At which biaxial strain in the (0001) plane does the density of Nb2CN (P-3m1) come to 7.748 g/cm³, within 0.020 g/cm³? To answer this, LAK calculations are run in VASP at several settings. The set of settings for which runs can be carried out is fixed to -1, 0, +1 and +2 %.

Starting at 0 %, the calculation returns 7.868 g/cm³. Because stretching a crystal usually lowers its density, and the value so far is too high, the workflow moves to +2 %. This run gives 7.641 g/cm³.

The last two results define a straight line that reaches the target at about +1.1 %. Since the closest setting available is +1 %, the next run uses it and gives 7.753 g/cm³. This result is within the tolerance, so the search ends here.